**Search of crystals of space group P2/m that contain bromine for a crystal of given minimum direct gap**

I search 8 crystals of space group P2/m that contain bromine for a minimum direct gap of 4.545 eV ± 0.100 eV, calculating one candidate after another with HSE06@PBE in GPAW 26.7.0. I used structures that had already been relaxed with PBE+D3(BJ).

Known values of the mean atomic mass for the candidates:

| candidate | mean atomic mass (u) |
|---|---|
| TaBiBr8 | 103 |
| CaCdBr4 | 79 |
| LiInI2Br2 | 89 |
| MgZnBr4 | 68 |
| Mg2Br3Cl | 54 |
| TaSbBr8 | 94 |
| TaAsBr8 | 90 |
| TaPBr8 | 85 |

I rely on a trend from earlier results for crystals of space group P2/m that contain bromine: those whose mean atomic mass is higher mostly have a minimum direct gap that is smaller.

The search begins with LiInI2Br2, with a minimum direct gap of 2.549 eV.

That is too low, so I turn to a crystal with a lower mean atomic mass: CaCdBr4, at 79 u. It gives 4.135 eV.

Below the target, so the next candidate should have a lower mean atomic mass. MgZnBr4, at 68 u, gives 4.537 eV.

This crystal meets the target, which ends the search after three runs.